Among 8 crystals of space group Pna2_1 that contain nitrogen, we look for one with a lattice parameter b of 6.65 Å ± 0.02 Å. Candidates are calculated one by one with PET-MAD-S 1.6 in UPET. The mean atomic mass of each candidate is already known:

```
candidate  mean atomic mass (u)
BeSiN2                       16
ScInN2                       47
InAlN2                       42
ZnGeN2                       42
MgGeN2                       31
MgSiN2                       20
ZnSiN2                       30
ZnSnN2                       53
```

Earlier results for crystals of space group Pna2_1 that contain nitrogen show that those with a higher mean atomic mass mostly have a larger lattice parameter b. This guides the choice.

MgSiN2 is calculated first and gives 6.45 Å.

Since the value falls short of the target, we pick ZnSiN2, with a higher mean atomic mass of 30 u. Its result is 6.26 Å.

The rule of thumb fails for ZnSiN2, whose result is further from the target. Since the mean atomic mass does not tell the whole story, the search continues. To raise the value, the next choice has a higher mean atomic mass: InAlN2, with 42 u, giving 6.65 Å.

This crystal is the one that was looked for, so the search ends after three runs.